### Which biaxial strain in the (100) plane gives Mg2SiSnAs4 (I-4) the wanted band gap

This entry looks for the biaxial strain in the (100) plane at which Mg2SiSnAs4 (I-4) has a band gap of 2.134 eV, within 0.020 eV. The runs use GLLB-SC in GPAW. HSE06 was used for the preceding structure relaxation. Only -2, -1, 0, +1 and +2 % can be used as settings.

Starting at 0 % gives a value of 2.177 eV. The value is above the target. A second run at -2 % is needed to find the direction. It gives 2.257 eV. The next setting comes from a straight line through the last two runs, which gives about +1.1 %. The nearest available choice is +1 %. The run there gives 2.099 eV. 0 % and +1 % are neighbouring settings. The target of 2.134 eV lies between their results. Neither result is within the tolerance. The closer one is +1 %, with 2.099 eV. A straight line between the two results reaches 2.134 eV at about +0.6 %.